The aim of this numerical experiment is to find, among 9 crystals of space group Cmce, one whose density is 5.7 g/cm³ within 0.1 g/cm³. The density is calculated with PBE+D3(BJ) in VASP, one candidate at a time.

Already available for every candidate is the mean atomic mass, listed in the following table.

| candidate | mean atomic mass (u) |
|---|---|
| Mn2FeO6 | 29 |
| Sb | 122 |
| P | 31 |
| Cl | 35 |
| As | 75 |
| BaS2 | 67 |
| ZrTe2 | 115 |
| SnO | 67 |
| Mn2CrO6 | 29 |

The choice of candidate follows a trend seen in earlier results for crystals of space group Cmce: where the mean atomic mass is higher, the density is mostly higher as well.

1. The first candidate is ZrTe2, for which the density comes out as 6.5 g/cm³.
2. Since the result lies above the target, we turn to a crystal with a lower mean atomic mass, namely As at 75 u. It gives 5.7 g/cm³.

With this value inside the tolerance, the crystal sought has been found, and the search ends after two runs.